We searched 12 crystals that contain gallium for one with a maximum zone-centre phonon frequency without LO shift of 670 cm⁻¹ (within 20 cm⁻¹). Candidates were calculated one after another with MACE-MPA-0+D3(BJ) in MACE. The candidates and their already known mean atomic masses were as follows.

| candidate | structure | mean atomic mass (u) |
|---|---|---|
| GaInO3 | Cmc2_1 | 46.51 |
| Al2GaInSe6 | P-6m2 | 71.23 |
| GaIn2Se2S | Cm | 81.56 |
| Ga4CdSb4S | R3m | 91.04 |
| Al2GaB2As5 | Imm2 | 51.99 |
| Mg2ScGa3O8 | Cm | 30.77 |
| AlGaSeS | P3m1 | 51.93 |
| Ga7InSe8 | P3m1 | 77.17 |
| GaCuCl4 | C2/m | 45.84 |
| Al2Ga6P7N | Pm | 43.95 |
| AlGaIn2S6 | P-6m2 | 51.87 |
| GaBP2 | P3m1 | 35.62 |

For crystals that contain gallium, earlier results indicated that the maximum zone-centre phonon frequency without LO shift is mostly lower where the mean atomic mass is higher. The choice was guided by this.

We started with Al2Ga6P7N, which gave 486 cm⁻¹.

The result fell short of the target, so we went to Mg2ScGa3O8, whose mean atomic mass of 30.77 u is lower. It gave 681 cm⁻¹.

This crystal met 670 cm⁻¹, which ended the search after two runs.